### Finding the biaxial strain in the (110) plane that gives BaS (rock salt) a target minimum direct gap

At which biaxial strain in the (110) plane does the minimum direct gap of BaS (rock salt) reach 3.19 eV, within 0.01 eV? We answer this with HSE06 calculations in PySCF. The structures used here had already been relaxed with another method, PBEsol. Only -2.4, -1.6, -0.8 and 0 % can be chosen as settings for a run.

The starting run at 0 % comes out at 3.27 eV. With the first run at one end of the range giving too high a value, the search can only continue toward the other end. The next step is -1.6 %, which yields 3.17 eV. The target lies between the results at -1.6 % and 0 %, so we try -0.8 %, which lies between them. It gives 3.22 eV. The target of 3.19 eV falls between the results for -1.6 % and -0.8 %, but both miss it by more than the tolerance. Of the two, -1.6 % is closer, giving 3.17 eV. Interpolating linearly between them, we would reach 3.19 eV at about -1.28 %.